## Searching crystals that contain sodium for a given band gap

This section looks for one among 10 crystals that contain sodium with a band gap of 3.828 eV, within 0.100 eV. Candidates are calculated one at a time with WC in FLEUR MaX-R8.1. Before these calculations, the structures were relaxed with PBEsol.

The table lists each candidate with its mean atomic mass, which is already known.

| candidate | mean atomic mass (u) |
|---|---|
| NaTlF2 (R-3m) | 66.34 |
| Cs2NaYCl6 (Fm-3m) | 59.04 |
| Na3SbS4 (I-43m) | 39.87 |
| NaLi2Bi (Heusler) | 61.46 |
| Na4H3F (P4/mmm) | 14.25 |
| NaSnN (P6_3mc) | 51.90 |
| NaZn2TlF6 (Pmm2) | 47.21 |
| NaPb3 (P4/mmm) | 161.15 |
| NaInS2 (R-3m) | 50.48 |
| NaInICl (P4/mmm) | 75.04 |

Earlier results for crystals that contain sodium show that those with a higher mean atomic mass mostly have a smaller band gap. This guides the choice.

The search starts with NaLi2Bi. It gives 0.402 eV.

The result is too low. The next candidate is Na4H3F, with a lower mean atomic mass of 14.25 u. It gives 3.850 eV.

So this crystal meets the target of 3.828 eV. The search stops.